The aim is to find the biaxial strain in the (001) plane at which the density of Al2CoAg (P4/mmm) reaches 6.775 g/cm³, within 0.007 g/cm³. This is determined with PBEsol calculations in Quantum ESPRESSO. Runs are available at -3, -2, -1 and 0 % and at no intermediate or further settings.

Starting at 0 %, the calculated value is 6.733 g/cm³. So far the result is too low. From physics, stretching a crystal usually lowers its density. Accordingly, −2 % was run next, and it gave 6.789 g/cm³. The results at −2 % and 0 % enclose the target. A run at −1 %, which lies between these settings, gives 6.752 g/cm³. The search ends without a setting that fits. Between −2 % and −1 %, two neighbouring settings, the result passes 6.775 g/cm³, yet neither is close enough. The best is −2 % at 6.789 g/cm³. Interpolating linearly gives about −1.6 % for the target.

The table below lists all runs described above in the order in which they were carried out.

| strain (%) | density (g/cm³) |
|---|---|
| 0 | 6.733 |
| −2 | 6.789 |
| −1 | 6.752 |